Of 10 crystals that contain gallium, the aim was to identify one with a formation energy of -1.839 eV/atom, to within 0.100 eV/atom. The formation energy was obtained with LDA in Quantum ESPRESSO 7.5, candidate by candidate.

Before the search, the mean nearest-neighbour distance of every candidate was available from earlier work, and these values were tabulated as follows.

```json
[
  {"candidate": "AlGa2Cu3O6", "structure": "C2/m", "mean nearest-neighbour distance (Å)": 1.855},
  {"candidate": "Al2Ga2PN3", "structure": "Pmm2", "mean nearest-neighbour distance (Å)": 1.970},
  {"candidate": "Al2GaInO6", "structure": "Cm", "mean nearest-neighbour distance (Å)": 1.865},
  {"candidate": "V2Ga", "structure": "I4/mmm", "mean nearest-neighbour distance (Å)": 2.526},
  {"candidate": "AlGaSbP", "structure": "P3m1", "mean nearest-neighbour distance (Å)": 2.418},
  {"candidate": "GaSi", "structure": "NiAs type", "mean nearest-neighbour distance (Å)": 2.589},
  {"candidate": "Y6GaPbC2", "structure": "P4/mmm", "mean nearest-neighbour distance (Å)": 2.586},
  {"candidate": "Al4GaInP6", "structure": "P3m1", "mean nearest-neighbour distance (Å)": 2.356},
  {"candidate": "Ga2PN", "structure": "P-4m2", "mean nearest-neighbour distance (Å)": 2.081},
  {"candidate": "La2AlGaO6", "structure": "R-3", "mean nearest-neighbour distance (Å)": 1.999}
]
```

For crystals that contain gallium, a larger mean nearest-neighbour distance had mostly coincided with a higher formation energy in earlier results, so candidates were selected with this in mind.

1. First, Ga2PN was calculated, with a result of -0.355 eV/atom.
2. The value exceeded the target, and AlGa2Cu3O6, whose mean nearest-neighbour distance of 1.855 Å was smaller, was calculated next. It gave -1.847 eV/atom.

The search therefore ended with this crystal, which came within the tolerance of the target.